Screening crystals of space group R3m that contain nitrogen by formation energy

This entry follows a search among 13 crystals of space group R3m that contain nitrogen for a formation energy of −0.39 eV/atom, to within 0.07 eV/atom. Each candidate was calculated in turn with r2SCAN in VASP.

For reference, here is the volume per atom of every candidate, taken from previous calculations.

```
candidate   volume per atom (Å³)
NbVCN                      10.14
Ti3Mo2C2N3                  9.96
Zr4N3                      13.86
GaAuBrN                    17.89
ZnCuIN                     17.01
CdSiN2                     12.21
AlGaAsN                    16.58
AlGa6P4N3                  16.26
YSc2Ga2N5                  11.27
TaNb3VN5                   10.34
YSc2In2N5                  12.58
ScInN2                     15.07
YSc2Al2N5                  10.79
```

Earlier data on crystals of space group R3m that contain nitrogen point the way here. Those with a larger volume per atom mostly show a higher formation energy.

A first calculation for Zr4N3 yields a formation energy of −1.71 eV/atom.

The value falls short, which points to a crystal with a larger volume per atom. Next is GaAuBrN (17.89 Å³), giving 0.14 eV/atom.

The last two results, joined by a straight line, suggest a volume per atom of about 16.74 Å³. The nearest candidate still available is AlGaAsN at 16.58 Å³. It gives −0.37 eV/atom.

With −0.37 eV/atom, AlGaAsN lies within tolerance, so the search ends after three runs.